Calculations with PBEsol in GPAW are made for one candidate at a time, to find which of 9 crystals of space group Cmcm that contain nickel has a density of states near the Fermi level of 0.68 states/eV per atom within 0.02 states/eV per atom. Earlier calculations give the following values of the mean nearest-neighbour distance for the candidates.

```
candidate  mean nearest-neighbour distance (Å)
SrNiTeO                                   2.22
NiB                                       1.94
TiNi                                      2.51
Ni2AuSn                                   2.59
YAl2Ni                                    2.53
ZrNi                                      2.62
HfNi                                      2.61
NiHS2                                     1.93
CeAl2Ni                                   2.53
```

Earlier results for crystals of space group Cmcm that contain nickel show that a larger mean nearest-neighbour distance mostly goes with a higher density of states near the Fermi level. This is used to guide the choice.

1. HfNi is calculated first and yields 0.64 states/eV per atom.
2. As the value is too low, ZrNi is calculated next, its mean nearest-neighbour distance being larger at 2.62 Å. The result is 0.69 states/eV per atom.

The crystal sought is thus found after two runs.